Which of 10 crystals that contain carbon has an elastic constant C33 of 987.4 GPa, within 20.0 GPa? The elastic constant C33 is calculated for one candidate at a time with r2SCAN in GPAW 26.7.0.

The table lists the volume per atom of every candidate, taken from earlier calculations.

<table>
<tr><th>candidate</th><th>volume per atom (Å³)</th></tr>
<tr><td>HfTaC2 (P4/mmm)</td><td>11.77</td></tr>
<tr><td>CaC2 (I4/mmm)</td><td>15.98</td></tr>
<tr><td>Ge3C (P-4m2)</td><td>16.97</td></tr>
<tr><td>SiC (wurtzite)</td><td>10.39</td></tr>
<tr><td>In4SeC2S (I-4)</td><td>21.30</td></tr>
<tr><td>SiC (P-6m2)</td><td>11.00</td></tr>
<tr><td>ZrTaC2 (P4/mmm)</td><td>11.97</td></tr>
<tr><td>WC (WC type)</td><td>10.40</td></tr>
<tr><td>SrC2 (I4/mmm)</td><td>19.11</td></tr>
<tr><td>GeC (wurtzite)</td><td>11.95</td></tr>
</table>

For crystals that contain carbon, previous results link a larger volume per atom to a lower elastic constant C33 in most cases, which informs the next choice.

The first candidate is GeC, with a calculated elastic constant C33 of 492.9 GPa.

Too low. The next choice is WC, whose volume per atom is smaller at 10.40 Å³. It yields 991.5 GPa.

This is the crystal that was looked for, after two runs.